We look for the biaxial strain in the (0001) plane that brings the strain normal to the plane of Si2Ge2PbC (P3m1) to -0.186 %. A deviation of 0.060 % is allowed. The method is rVV10, in the unnamed plane-wave code. We can run the calculation at -1.6, -0.8, +0.8 and +1.6 % only.

We begin at -1.6 % and get 0.948 %. At this point the value is too high. The next setting follows from a known fact: a crystal that is stretched in a plane usually gets thinner across it. So we take -0.8 %. This gives 0.177 %. Right direction, not far enough. We continue to +0.8 % and get -0.069 %. From the last two runs, a straight line puts the target at about +1.56 %. The nearest setting is +1.6 %. There we get -0.218 %. This is within the tolerance. The search ends.